**Searching films with (11-20) faces for a target electron affinity**

Here we go through 12 films with (11-20) faces, calculating the electron affinity of one at a time with WC in GPAW 26.7.0, until one reaches 3.972 eV within 0.040 eV. Structure relaxation had been done separately, with PBE.

Earlier calculations give the band gap for every candidate, as listed here.

```
candidate         crystal structure    film  band gap (eV)
Ga3AlN4(11-20)                 P3m1   6.4 Å          1.964
GaIn2SbP2(11-20)               P3m1   8.5 Å          0.898
Li2HfF6(11-20)                P-31m   5.0 Å          6.779
GaAlN2(11-20)                   R3m   7.9 Å          1.816
AlGaInP3(11-20)                P3m1   4.0 Å          2.011
GaInSbAs(11-20)                 R3m   6.6 Å          0.229
ZnTe(11-20)                wurtzite   8.7 Å          1.947
Ga2AsP(11-20)                   R3m   8.0 Å          1.128
PbSb2O6(11-20)                P-31m   8.1 Å          2.156
Ga2SbAs(11-20)                  R3m  10.6 Å          0.455
MgZnO2(11-20)                   R3m   4.9 Å          2.024
GaInAsN(11-20)                  R3m   7.6 Å          0.507
```

Among films with (11-20) faces, a larger band gap has in earlier results mostly gone with a smaller electron affinity, and we use this to pick the next candidate.

We start with ZnTe(11-20), which gives 3.475 eV. The result is below the target. Next is GaIn2SbP2(11-20), with a smaller band gap of 0.898 eV, which gives 3.997 eV. This crystal meets the target of 3.972 eV, so the search stops after two runs.